## Bulk modulus among crystals that contain silicon

Target: bulk modulus of 263.9 GPa, tolerance 5.0 GPa, among 10 crystals that contain silicon. Bulk modulus is computed per candidate, using r2SCAN in VASP. For each candidate, volume per atom is already known from earlier calculations:

| candidate | structure | volume per atom (Å³) |
|---|---|---|
| Si7C | I-42m | 17.133 |
| TiSi | rock salt | 16.468 |
| Ni2SiGe3 | Pn-3m | 14.700 |
| Ni3Si | Cu3Au type | 10.409 |
| TaNbSi2 | P4/mmm | 16.907 |
| ZrHfSiGeO8 | I-4m2 | 11.250 |
| CrSi2 | P6_222 | 11.587 |
| PdPtSi | half-Heusler | 15.381 |
| SiC | rock salt | 8.182 |
| HfPtSi | Pnma | 15.959 |

Among crystals that contain silicon, earlier results link a larger volume per atom to a lower bulk modulus in most cases. The search uses this to pick the next candidate.

Starting point Ni3Si, result 236.8 GPa.

The result is below target, so SiC, with a smaller volume per atom of 8.182 Å³, is next. It gives 262.9 GPa.

Match found after two runs: this is the crystal that was sought.